Target: a mean nearest-neighbour distance of 2.1961 Å, within 0.0200 Å. Candidates: 10 crystals that contain oxygen. Method: rigid-ion Morse in LAMMPS 22 Jul 2025, one candidate at a time. Candidates and their known mean atomic mass:

| candidate | structure | mean atomic mass (u) |
|---|---|---|
| MgAl2O4 | Imma | 20.3 |
| Sr3ZrSn2O9 | P-3m1 | 49.0 |
| Ba2Zr7O16 | R-3 | 46.8 |
| Zn4SiGeO8 | P3m1 | 35.0 |
| SiGeSn2O8 | Pmmm | 38.8 |
| SiO2 | fluorite | 20.0 |
| TiZn2SnO6 | C2/m | 39.3 |
| SiGeO4 | P321 | 27.5 |
| ZrSnO4 | Pmm2 | 45.7 |
| BaZrSn2O7 | Imma | 52.5 |

The choice follows a trend seen in earlier results for crystals that contain oxygen. When the mean atomic mass is higher, the mean nearest-neighbour distance is mostly larger too.

1. Candidate 1 is Ba2Zr7O16, with a result of 2.1456 Å.
2. The result is below the target. Next is Sr3ZrSn2O9, whose mean atomic mass is higher, at 49.0 u. It gives 2.2082 Å.

This is the crystal the search looked for.